# Finding the thickness of a film with (100) faces at which Al2In2S5O (C2) reaches a target minimum direct gap

The question here is at which thickness of a film with (100) faces the minimum direct gap of Al2In2S5O (C2) reaches 0.892 eV, within 0.007 eV. Calculations with PBEsol in VASP 6.6.1 are used to answer it. Within this work, runs are possible at 4.5, 9.1, 13.6 and 18.1 Å and at no other settings.

Starting at 9.1 Å, the calculation gives 0.950 eV.

Since the value is too high and one run alone cannot show the direction, a second run follows at 18.1 Å, giving 0.894 eV. Here the tolerance is met, and the search stops after two runs in total.